**Which of the crystals of space group P3m1 has the wanted density**

I search 12 crystals of space group P3m1 for a density of 5.66 g/cm³, allowing 0.20 g/cm³. One candidate at a time, I compute the density with rev-vdW-DF2 in Quantum ESPRESSO.

Known in advance is the mean atomic mass of each candidate, as follows.

| candidate | mean atomic mass (u) |
|---|---|
| Al4Se3S | 47.1 |
| Ta4Ge3Sn4C5 | 92.3 |
| TiMoTe3S | 93.1 |
| HgPbSb2Te5 | 143.3 |
| SiSnSbN | 70.6 |
| AuBiNF | 109.7 |
| Si3Ge2Sn3C4 | 52.8 |
| AlAuAsCl | 83.6 |
| GeTe | 100.1 |
| Ge2SbAsSe5 | 81.9 |
| Al2B4PN5 | 16.5 |
| Ti2Sn3Se5S5 | 67.1 |

In earlier results for crystals of space group P3m1, the density is mostly higher when the mean atomic mass is higher. This tells me which candidate to try.

For AuBiNF, my first candidate, I obtain 9.79 g/cm³. To bring the value down I need a lower mean atomic mass, so I calculate Si3Ge2Sn3C4 (52.8 u) and find 5.23 g/cm³. A linear estimate from the last two results gives a mean atomic mass of about 58.2 u. The closest remaining candidate is Ti2Sn3Se5S5 (67.1 u), which yields 4.81 g/cm³. The value for Ti2Sn3Se5S5 moved the wrong way. The mean atomic mass is clearly not the only thing that counts, and I continue. To bring the value up I need a higher mean atomic mass, so I calculate Ge2SbAsSe5 (81.9 u) and find 5.67 g/cm³. This crystal is the answer, and I need no further candidates.